This search looked for a crystal among 11 crystals that contain oxygen whose volume per atom was 9.983 Å³ to within 0.200 Å³. Each candidate was calculated separately with PET-OMat-S in UPET.

Each candidate is listed below with its mean atomic mass, which was known before the search.

```json
[
  {"candidate": "CaFe2PbO6 (P4/mmm)", "mean atomic mass (u)": 45.50},
  {"candidate": "CrWO6 (P2_1)", "mean atomic mass (u)": 41.48},
  {"candidate": "Cu8SeSO2 (F-43m)", "mean atomic mass (u)": 54.28},
  {"candidate": "Ni3TeO6 (R3)", "mean atomic mass (u)": 39.97},
  {"candidate": "SrCaZrTiO6 (F-43m)", "mean atomic mass (u)": 36.28},
  {"candidate": "La4NiCuO8 (Cmmm)", "mean atomic mass (u)": 57.56},
  {"candidate": "MgZnTe2O8 (P2)", "mean atomic mass (u)": 39.41},
  {"candidate": "K2TaNbO6 (P4mm)", "mean atomic mass (u)": 44.80},
  {"candidate": "LaYO3 (Cm)", "mean atomic mass (u)": 55.16},
  {"candidate": "ZrSiO4 (I4_1/a)", "mean atomic mass (u)": 30.55},
  {"candidate": "HfVO4 (R-3m)", "mean atomic mass (u)": 48.90}
]
```

In earlier results for crystals that contain oxygen, a larger volume per atom was mostly found where the mean atomic mass was higher. This trend guided the search.

The search began with K2TaNbO6, whose volume per atom came out as 13.369 Å³. Being too high, the value called for a crystal with a lower mean atomic mass. ZrSiO4, at 30.55 u, was chosen and gave 10.072 Å³. With a result within the tolerance around the target of 9.983 Å³, this crystal was taken as the match after two runs.